Target: a transverse strain of −0.130 % for Si3Ge (P3m1), with a tolerance of 0.020 %. The setting to vary is the strain along [0001] under uniaxial stress, and the calculations use PBEsol in VASP 6.6.1. We can only run the calculations at -1.6, -0.8, +0.8 and +1.6 %.

At +1.6 %, the first result is −0.231 %. The current value is too low. From physics, a crystal that is stretched in one direction usually shrinks across it. That points us to −0.8 %, and the run gives 0.124 %.

Following a straight line through the two latest results, the target should lie near +0.92 %. The run at +0.8 %, the nearest setting, gives −0.117 %. That is within the tolerance, and the search ends after three runs.